# Screening crystals of space group Pmc2_1 by maximum zone-centre phonon frequency without LO shift

To find which of 11 crystals of space group Pmc2_1 reaches a maximum zone-centre phonon frequency without LO shift of 654.18 cm⁻¹ (within 20.00 cm⁻¹), I calculated candidates one after the other using MACE-MPA-0 in MACE.

Here is the mean nearest-neighbour distance for each candidate, taken from earlier calculations:

| candidate | mean nearest-neighbour distance (Å) |
|---|---|
| CrRuAs2 | 2.4527 |
| ScTaGa2Pd2 | 2.6029 |
| ScTaGa2Pt2 | 2.6027 |
| AlBAsN | 1.8261 |
| ScTaGa2Ni2 | 2.5083 |
| SrSc2HfO6 | 2.1173 |
| NiRuGe2 | 2.4337 |
| AlGaBi2 | 2.7709 |
| CoNiSiGe | 2.3102 |
| TaGaO4 | 1.9721 |
| ZrVSi2 | 2.4908 |

For crystals of space group Pmc2_1, previous results suggest that the mean nearest-neighbour distance and the maximum zone-centre phonon frequency without LO shift mostly move in opposite directions. Candidates with a larger mean nearest-neighbour distance should therefore have a lower maximum zone-centre phonon frequency without LO shift, and I chose on that basis.

The first candidate was AlGaBi2, and its maximum zone-centre phonon frequency without LO shift came out as 247.89 cm⁻¹. That is too low, so the next candidate needed a smaller mean nearest-neighbour distance: SrSc2HfO6, with 2.1173 Å. It gave 658.38 cm⁻¹. The target is met by SrSc2HfO6, with 658.38 cm⁻¹, and the search needed two runs.